# Setting the density of Pd (fcc) by variation of biaxial strain in the (001) plane

Calculations (MACE-MPA-0, MACE 0.3.16) are used to find at which biaxial strain in the (001) plane the density of Pd (fcc) equals 11.53 g/cm³, to within 0.01 g/cm³. Only the settings -3, -2, -1 and 0 % are available for calculation.

At 0 %, 11.39 g/cm³ is obtained. Result so far: too low. It is known that stretching a crystal usually lowers its density. Accordingly, -2 % was run next and gave 11.52 g/cm³. This is within the tolerance, and the search ends.